### Screening crystals that contain nitrogen by density

Among 12 crystals that contain nitrogen, we looked for one with a density of 5.1 g/cm³, allowing 0.3 g/cm³, and evaluated the candidates one by one with PBEsol in the unnamed plane-wave code. The mean atomic mass, already known for every candidate, is listed below.

```
candidate	structure	mean atomic mass (u)
Hf2GeN2O3	Cmc2_1	63.2
WMo2N3	C2/m	69.6
CuBC4N4	P-43m	17.8
Zr8C3N5	C2/m	52.2
Zr2W3N5	R-3m	80.4
TaMo2N3	P-6m2	69.1
AlGa6InN8	Pm	42.0
TiMoN	R3m	52.6
ZrCrN2	P4/mmm	42.8
Ti2VCN2	P3m1	31.1
Ta3Nb2N5	Amm2	79.9
CaHfN2	I4_1/amd	61.6
```

The choice is guided by earlier results for crystals that contain nitrogen, in which a higher mean atomic mass mostly came with a higher density. A first calculation for CaHfN2 yields a density of 8.1 g/cm³. Since the result is too high, we chose ZrCrN2, whose mean atomic mass is lower at 42.8 u, and obtained 6.8 g/cm³. Joining the last two results by a straight line suggests a mean atomic mass of roughly 18.2 u. The closest remaining candidate is CuBC4N4, at 17.8 u, which yields 1.9 g/cm³. A linear estimate from the last two results points to a mean atomic mass of about 34.1 u. Among those left, Ti2VCN2 (31.1 u) is closest, with a result of 5.6 g/cm³. Taken together, the results so far and the rule guiding the search place the wanted crystal at a mean atomic mass between 17.8 u and 31.1 u, but none of the remaining untried candidates falls in that range. The closest result was that of Ti2VCN2, at 5.6 g/cm³, so the search ends here after four runs without a match.